## Searching crystals that contain tantalum for a wanted c-axis phonon-limited resistivity at 300 K

To find which of 12 crystals that contain tantalum has a c-axis phonon-limited resistivity at 300 K of 19.69 μΩ cm, within 1.00 μΩ cm, we run PBEsol calculations in the unnamed plane-wave code on one candidate at a time.

Each candidate's Fermi velocity is known from earlier calculations and is shown below.

| candidate | structure | mean Fermi velocity (×10⁵ m/s) |
|---|---|---|
| TaSi2 | I4/mmm | 7.6 |
| Ta2Nb | CdI2 type | 3.9 |
| TaNi3 | I4/mmm | 4.4 |
| TaVC | P3m1 | 2.6 |
| TaAlIr2 | P4/mmm | 7.1 |
| TaGa3 | I4/mmm | 3.7 |
| HfTaCN | R3m | 7.8 |
| TiTaN2 | P-3m1 | 3.6 |
| Ta3In | P4/mmm | 3.7 |
| TaMoC2 | P-6m2 | 3.7 |
| TiTaC2 | R-3m | 6.8 |
| TaAl3 | P4/mmm | 6.1 |

In earlier results for crystals that contain tantalum, the c-axis phonon-limited resistivity at 300 K mostly falls as the Fermi velocity rises, so a higher Fermi velocity points to a lower c-axis phonon-limited resistivity at 300 K. This guides our choice.

The calculation for TaSi2, the first candidate, gives 11.65 μΩ cm. Too low. We pick a crystal with a lower Fermi velocity, TiTaC2 (6.8 ×10⁵ m/s), and get 13.69 μΩ cm. Draw a straight line through the last two results: it reaches the target at a Fermi velocity of about 4.4 ×10⁵ m/s. Among those left, TaNi3 with 4.4 ×10⁵ m/s is nearest. Its result is 12.40 μΩ cm. The result for TaNi3 moved away from the target, against the rule of thumb, so Fermi velocity is not all that counts. We continue the search. Since the value is too low, the next candidate has a lower Fermi velocity: TiTaN2 with 3.6 ×10⁵ m/s, giving 40.91 μΩ cm. From the last two results, a linear estimate gives a Fermi velocity of about 4.2 ×10⁵ m/s. We take Ta2Nb, the nearest remaining crystal at 3.9 ×10⁵ m/s, and get 18.89 μΩ cm. That is close enough to the target of 19.69 μΩ cm, so this crystal is the answer.